### Picking one of the crystals with the fcc structure by its elastic constant C11

The question was which of 9 crystals with the fcc structure had an elastic constant C11 of 34 GPa, within 7 GPa. I calculated the elastic constant C11 for one candidate at a time with PET-OMat-S in UPET. The volume per atom of each candidate was already known from earlier calculations:

```json
[
  {"candidate": "Cs", "volume per atom (Å³)": 116.38},
  {"candidate": "Cu", "volume per atom (Å³)": 11.78},
  {"candidate": "Au", "volume per atom (Å³)": 17.94},
  {"candidate": "Rb", "volume per atom (Å³)": 91.39},
  {"candidate": "Sn", "volume per atom (Å³)": 28.00},
  {"candidate": "Tc", "volume per atom (Å³)": 14.47},
  {"candidate": "Al", "volume per atom (Å³)": 16.43},
  {"candidate": "Sb", "volume per atom (Å³)": 27.39},
  {"candidate": "Li", "volume per atom (Å³)": 20.09}
]
```

Earlier results for crystals with the fcc structure showed that those with a larger volume per atom mostly had a lower elastic constant C11, so I used that to guide the choice. My first pick was Li, with a result of 18 GPa. The result fell short, so the next pick was Tc, which has a smaller volume per atom (14.47 Å³). That gave 360 GPa. Since the value was too high, I went for Au, with a larger volume per atom of 17.94 Å³. It came out at 133 GPa. After three runs, I stopped the search with nothing found. The target was 34 GPa. The results and the search rule put the wanted volume per atom between 17.94 Å³ and 20.09 Å³, and no candidate left untried had a volume per atom there. The nearest we got was Li, with 18 GPa.